The question in this section is which of 14 crystals of space group P3m1 has an elastic constant C11 of 261.77 GPa, to within 8.00 GPa. The elastic constant C11 was calculated one candidate at a time with PBEsol in VASP.

Values of the mean nearest-neighbour distance from earlier calculations are available for all the candidates and are listed in the table.

```
candidate   mean nearest-neighbour distance (Å)
ScGaAsP                                  2.4330
TaVC                                     2.0787
AlGa2AsP2                                2.3727
Sc2AlGaN4                                1.9622
HgSnS2                                   2.7848
Cd2HgTe2Se                               2.7283
ZnHg2Te2S                                2.5723
GaB2SbP2                                 2.1118
Al2GaAsN2                                2.0104
ScGa2InO6                                2.0147
Ba2NiPtO6                                2.0773
SrGaGeH                                  2.1099
CsTiTlCl6                                2.5510
Cd2HgTe2S                                2.6769
```

Previous results indicate that, for crystals of space group P3m1, those with a larger mean nearest-neighbour distance tend to have a lower elastic constant C11. I used this to select the candidates.

The search started with ScGaAsP, giving an elastic constant C11 of 91.01 GPa.

As this is too low, a crystal with a smaller mean nearest-neighbour distance was needed, and Al2GaAsN2, at 2.0104 Å, gives 200.67 GPa.

The result falls short of the target, so Sc2AlGaN4 was chosen for its smaller mean nearest-neighbour distance (1.9622 Å). It gives 264.86 GPa.

As this falls within the tolerance, this crystal is the one sought, and no further crystals were examined.